Here the goal is a mean nearest-neighbour distance of 1.6477 Å, to within 0.0200 Å, among 13 crystals that contain potassium. I did the calculations one by one with MACE-MPA-0+D3(BJ) in MACE 0.3.16.

The mean atomic mass is already known for every candidate, as listed below.

| candidate | mean atomic mass (u) |
|---|---|
| K2TaNbO6 (R3m) | 44.80 |
| Rb2KGaF6 (Fm-3m) | 39.37 |
| KH2N (P4_2/ncm) | 13.78 |
| KScO2 (I4_1/amd) | 29.01 |
| K4IrO4 (I4/m) | 45.85 |
| KNO2 (Cm) | 21.28 |
| KLaSn2O6 (P4/mmm) | 51.14 |
| KGaSiO4 (P6_3) | 28.70 |
| K4NaAgCl6 (Cmmm) | 41.66 |
| K3SbO4 (P2/c) | 37.88 |
| KScTi2O6 (Amm2) | 27.58 |
| KNa2AgO2 (I4mm) | 37.49 |
| K2BiSbO4 (C2) | 59.12 |

Earlier results for crystals that contain potassium suggest that the mean nearest-neighbour distance is mostly larger when the mean atomic mass is higher. That guided my choice.

I began with KScO2. Its mean nearest-neighbour distance comes out at 2.1317 Å.

Since the value is too high, the next choice is KH2N, whose mean atomic mass is lower at 13.78 u. The result is 1.4740 Å.

A straight line through the last two results puts the target at a mean atomic mass of about 17.80 u. Of the candidates left, KNO2 comes nearest with 21.28 u, and it gives 1.6506 Å.

KNO2 meets the target with 1.6506 Å, after three runs.